The aim is to find the share of Ge replaced by C at which Si5Ge3 (P-43m) has a mean nearest-neighbour distance of 2.0491 Å, within 0.0200 Å. Method: PET-OMAD-S in UPET 0.3.1. Calculations can be done at 0, 33.3, 66.7 and 100 % and at no other setting.

The first run, at 100 %, gives 1.9877 Å. Starting at the extreme setting left a value that is too low. Every remaining setting lies on one side. The next run uses 66.7 % and gives 2.0576 Å.

The result lies within the tolerance, so no further run is needed. By interpolation, 2.0491 Å itself corresponds to about 70.7 %.